**Using strain along [11-20] under uniaxial stress to steer WN (WC type) toward a chosen maximum zone-centre phonon frequency without LO shift**

This search concerns WN (WC type): which strain along [11-20] under uniaxial stress gives a maximum zone-centre phonon frequency without LO shift of 574 cm⁻¹, within 1 cm⁻¹? Each run is a MACE-MPA-0 calculation in MACE. We can only run the calculations at -1.5, -0.75, 0, +0.75 and +1.5 %.

The first run, at 0 %, gives 578 cm⁻¹. That is too high. One run does not show which way to go, so a second run follows at +1.5 %. It gives 569 cm⁻¹. A linear estimate based on the last two runs gives +0.67 %. Next is +0.75 %, the closest available setting, with a result of 574 cm⁻¹. The value lies within the tolerance of the target, so no further runs are needed.